**Choosing the biaxial strain in the (001) plane that gives ScInCu2O4 (C2/m) a wanted volume per atom**

The question is at which biaxial strain in the (001) plane the volume per atom of ScInCu2O4 (C2/m) reaches 13.04 Å³, within 0.01 Å³. Calculations with PBEsol in the unnamed plane-wave code answer it. Runs can be carried out at -2.25, -1.5, -0.75 and 0 % and at no other settings.

The search starts at 0 %. The result is 13.13 Å³. The current value is too high. From physics, stretching a crystal usually gives it more volume. The search therefore moves to -1.5 %. This run gives 12.95 Å³.

By a linear estimate, the target lies at about -0.75 %. We take the nearest available setting, -0.75 %. The result is 13.04 Å³. This value is close enough to 13.04 Å³. The search ends after three runs.